## Crystals that contain strontium: search by shear modulus

This search goes through 13 crystals that contain strontium until one reaches a shear modulus of 41 GPa within 4 GPa. Calculations use AM05 in SIESTA 5.4.2, one candidate at a time.

For each candidate, the mean nearest-neighbour distance is already known from previous calculations:

| candidate | structure | mean nearest-neighbour distance (Å) |
|---|---|---|
| SrCu2S2 | I4/mmm | 2.5261 |
| SrMg | CsCl type | 3.5776 |
| SrHg | CsCl type | 3.3524 |
| SrLa | WC type | 3.8769 |
| SrCaO2 | R-3m | 2.4637 |
| Sr2TiSnO6 | Fm-3m | 2.1316 |
| SrPd2 | cubic Laves | 2.9020 |
| SrLa | R-3m | 3.8482 |
| SrMg2N2 | P4mm | 2.1669 |
| SrCd | CsCl type | 3.4451 |
| SrSnO3 | cubic perovskite | 2.2161 |
| SrTl | CsCl type | 3.5099 |
| BaSr2Nb3O9 | P-3m1 | 2.1821 |

Previous results for crystals that contain strontium show mean nearest-neighbour distance and shear modulus moving in opposite directions in most cases, with a larger mean nearest-neighbour distance usually paired with a lower shear modulus. This guides the selection.

The first candidate is SrCaO2, with a shear modulus of 68 GPa. The result is above the target. We move to a larger mean nearest-neighbour distance and try SrPd2 (2.9020 Å), which gives 39 GPa. This crystal meets the target of 41 GPa within tolerance, so the search stops.